Finding the biaxial strain in the (0001) plane that gives In6Sb5N (P31m) its target mean nearest-neighbour distance

This search fixes the biaxial strain in the (0001) plane for which In6Sb5N (P31m) reaches a mean nearest-neighbour distance of 2.5054 Å, give or take 0.0020 Å. Calculations: PBEsol, VASP. The only settings we can calculate are -3.6, -2.4, -1.2 and 0 %.

We start at 0 % and get 2.5374 Å. We know that stretching a crystal usually moves its atoms apart. With the value too high, the next setting is -1.2 %, and it returns 2.5261 Å. A straight line through the last two runs reaches the target at about -3.4 %. The nearest available setting is -3.6 %, and it gives 2.5061 Å. This is within the tolerance, so the search stops here.